This section identifies which of 13 crystals of space group R3m that contain nitrogen reaches an entropy at 298 K of 10.18 J/(K·mol of atoms) to within 0.40 J/(K·mol of atoms). Each candidate is calculated in turn with PET-OMAD-S in UPET.

The following table lists the volume per atom of the candidates, taken from earlier calculations.

| candidate | volume per atom (Å³) |
|---|---|
| CdGeN2 | 13.4 |
| In2PN | 20.2 |
| AlN | 10.5 |
| ScInN2 | 14.8 |
| MgGeN2 | 12.0 |
| InBPN | 13.7 |
| ZnGeN2 | 11.5 |
| InBSbN | 17.0 |
| AlBSbN | 14.4 |
| ScAlN2 | 12.3 |
| Ga2PN | 15.5 |
| InBAsN | 14.8 |
| GaInN2 | 13.4 |

Among crystals of space group R3m that contain nitrogen, a larger volume per atom mostly goes with a higher entropy at 298 K, according to earlier results. The search uses this trend.

As the first candidate, InBPN has an entropy at 298 K of 17.12 J/(K·mol of atoms). To lower the result, we select AlN, with a smaller volume per atom of 10.5 Å³. Its value is 10.34 J/(K·mol of atoms). This matches the target of 10.18 J/(K·mol of atoms), so the search ends with this crystal.